# Finding one of the crystals of three elements with the wanted minimum direct gap

We have been working through 10 crystals of three elements to find one with a minimum direct gap of 2.71 eV, within 0.10 eV, by calculating the minimum direct gap of each candidate in turn with r2SCAN in VASP. The geometries entering these calculations come from an earlier relaxation with PBE.

Below, each candidate appears with its mean atomic mass, which was available from the outset.

```
candidate,structure,mean atomic mass (u)
Sc2BiN3,Immm,56.82
ZnWO4,P2/c,52.20
TiBi2S6,Fdd2,73.13
BaTiO3,P4mm,46.64
AlTlH4,P4/mmm,39.23
Pb2SeS,Pmm2,131.36
ZrTi2O6,C222,31.44
Cd3HgTe4,Pm,131.03
Zr3Hf2O10,I4/mmm,52.71
YAl2N3,P-3m1,30.82
```

Among crystals of three elements, a higher mean atomic mass has generally gone together with a smaller minimum direct gap in earlier results, so the search was steered accordingly.

The search opened with ZrTi2O6, which gave 4.19 eV.

With the value above the target, we moved to Sc2BiN3, whose mean atomic mass of 56.82 u is higher, and found 1.32 eV.

From a linear estimate based on the last two results we expected the target near a mean atomic mass of 44.53 u, so we took BaTiO3, the closest remaining candidate at 46.64 u, and obtained 2.71 eV.

With this result the sought crystal had been found, and no further candidates were examined.